Finding the shear strain between [0001] and [11-20] that gives Hf (hcp) a chosen phonon-limited resistivity at 300 K

The aim is a phonon-limited resistivity at 300 K of 33.90 μΩ cm for Hf (hcp), within 0.20 μΩ cm, and the setting to vary is the shear strain between [0001] and [11-20]. Each run is a PBEsol calculation in the unnamed code. The runs I have available cover 0, +1.5, +3 and +4.5 % and nothing in between.

To start, I take 0 % and get 29.67 μΩ cm. Since the first run sat at the edge of the range and fell short, I can only move in one direction. I take +3 % and obtain 31.82 μΩ cm. The value moved towards the target without reaching it, so I go further, to +4.5 %. It gives 33.92 μΩ cm. This is close enough to the target of 33.90 μΩ cm, and the search ends after three runs.